For Ge (diamond), the pressure is sought at which the density equals 5.59 g/cm³, within 0.02 g/cm³. Calculations with PBEsol, carried out in VASP, provide the answer. Only the settings 0, 1.5, 3, 4.5 and 6 GPa are accessible to calculation.

Starting at 0 GPa, one obtains 5.29 g/cm³. The value obtained so far is too low. Since pressure raises the density, the next run is made at 1.5 GPa, which gives 5.40 g/cm³. According to a straight line through the last two points, the target lies at about 4.1 GPa. Of the available settings, 4.5 GPa is nearest. It yields 5.60 g/cm³. The deviation from the target is within the tolerance, and the search ends here.